The task is to locate the biaxial strain in the (0001) plane for which the density of MgZnCd2O4 (P3m1) equals 5.916 g/cm³, with a tolerance of 0.010 g/cm³. All runs use PBEsol in VASP. Runs can be carried out at -4.5, -3, -1.5 and 0 %, and at no other settings.

For the first run, at 0 %, the value obtained is 5.612 g/cm³.
It is known that stretching a crystal usually lowers its density. With the current value too low, the search therefore continues at −1.5 %, where the result is 5.702 g/cm³.
A straight line through the last two runs reaches the target at about −5.1 %. The nearest available setting is −4.5 %, which gives 5.912 g/cm³.
That value is acceptable, and the search is complete.